# Searching among crystals of space group P-4m2 for a set value of maximum zone-centre phonon frequency without LO shift

This search covers 13 crystals of space group P-4m2. The target is a maximum zone-centre phonon frequency without LO shift of 514 cm⁻¹, within 10 cm⁻¹. PET-OMat-S calculations in UPET are run for one candidate at a time.

For each candidate, the mean nearest-neighbour distance is already available from earlier calculations. These values are collected in the following table.

| candidate | mean nearest-neighbour distance (Å) |
|---|---|
| TiTlCuN2 | 2.201 |
| RbVCuN2 | 2.187 |
| MnCoNi3Pt3 | 2.588 |
| Mn3Fe3Sn2N2 | 2.124 |
| RbGaCuN2 | 2.235 |
| BiSbO4 | 2.197 |
| V3Ga2Co3N2 | 2.065 |
| RbAlCuN2 | 2.188 |
| Ba3Sr3Ge2S2 | 3.078 |
| RbInCuN2 | 2.354 |
| Al2AsP | 2.418 |
| MgZn3Se4 | 2.503 |
| In3AsP2 | 2.603 |

Earlier results indicate a rule for crystals of space group P-4m2. Those with a larger mean nearest-neighbour distance mostly show a lower maximum zone-centre phonon frequency without LO shift. The search relies on this rule.

We start with In3AsP2. The calculation gives 307 cm⁻¹. The result falls short of the target. So we choose Mn3Fe3Sn2N2, whose mean nearest-neighbour distance is smaller at 2.124 Å. Its result is 543 cm⁻¹. A straight line through the last two results puts the target at a mean nearest-neighbour distance of about 2.183 Å. Of the crystals left, RbVCuN2 comes nearest with 2.187 Å, and it gives 520 cm⁻¹. This matches the target of 514 cm⁻¹ within the tolerance. It is the crystal that was sought.